The goal is a mean nearest-neighbour distance of 2.186 Å for TaNb4N5 (R-3m), within 0.001 Å. We look for the pressure that gives it. The runs use r2SCAN in VASP. There are runs at 0, 1.5, 3, 4.5 and 6 GPa. Those are the only settings we can use.

The first run is at 0 GPa. It gives 2.195 Å. Right now we are too high. From physics, pressure usually brings the atoms closer together. So the next run should use 3 GPa. That run gives 2.189 Å. From a straight line through the last two runs, the target sits at roughly 4.5 GPa. Running at 4.5 GPa, the closest option, gives 2.186 Å. This meets the target 2.186 Å within the tolerance. No more runs are needed.